Candidates among crystals of space group P-3m1 for a chosen effective electron mass

The aim is to find which of 8 crystals of space group P-3m1 has an effective electron mass of 0.86 mₑ, to within 0.02 mₑ. The effective electron mass is calculated for one candidate at a time with SCAN in VASP 6.6.1. Structural relaxation was carried out separately, with r2SCAN, before these values were calculated.

The band gap of each candidate, known from earlier calculations, is listed below.

| candidate | band gap (eV) |
|---|---|
| Cd2PbS3 | 0.88 |
| SnSiO4 | 2.35 |
| Sr4Nb2O9 | 3.46 |
| K3NaSe2O8 | 4.51 |
| SiGeO4 | 4.67 |
| Ca4Nb2O9 | 3.50 |
| Mg2PbS3 | 1.51 |
| TiSiO4 | 3.69 |

The choice is guided by earlier results for crystals of space group P-3m1: in these, the effective electron mass is mostly larger where the band gap is larger. First, SnSiO4 is calculated: 0.49 mₑ. Since this lies below the target, the next candidate is TiSiO4, with a larger band gap of 3.69 eV. It gives 1.28 mₑ. This is too high, so a crystal with a smaller band gap is tried next: Sr4Nb2O9, whose band gap is 3.46 eV. It gives 0.81 mₑ. The last two results, joined by a straight line, reach the target at a band gap of approximately 3.48 eV. The next candidate is therefore Ca4Nb2O9 (3.50 eV), giving 0.86 mₑ. That matches the target of 0.86 mₑ, and the search stops after four runs.